The task is to find the pressure that gives CdPbS2 (P3m1) a change in volume per atom of -4.8 % within 0.2 %. Each run is a PBE calculation in CP2K. Runs are restricted to the following settings: 0.5, 1, 1.5 and 2 GPa.

A first calculation at 1.5 GPa returns -3.6 %. Too high, and one result says nothing about the direction. The next run, at 1 GPa, gives -2.5 %. Drawing a straight line through the last two results gives roughly 2.05 GPa. The next run is at 2 GPa, the nearest available setting, and gives -4.7 %. That meets the target within the tolerance, and the search ends there.